Finding the biaxial strain in the (100) plane that gives Al2NiCu (P4/mmm) a target volume per atom

For Al2NiCu (P4/mmm), we search for the biaxial strain in the (100) plane that gives a volume per atom of 12.547 Å³ within 0.007 Å³, using PBE in SIESTA. A run is possible at -1, -0.5, 0, +0.5 and +1 %, and at no setting in between or beyond.

A first run at 0 % returns 12.595 Å³. The value so far is too high. Since stretching a crystal usually gives it more volume, the search moves to −0.5 %, which gives 12.568 Å³. The last two runs, joined by a straight line, point to about −0.89 %. The closest available setting, −1 %, gives 12.550 Å³. This lies within the tolerance, so the search stops.

The table below lists every run described above, in the order we made them.

| strain (%) | volume per atom (Å³) |
|---|---|
| 0 | 12.595 |
| −0.5 | 12.568 |
| −1 | 12.550 |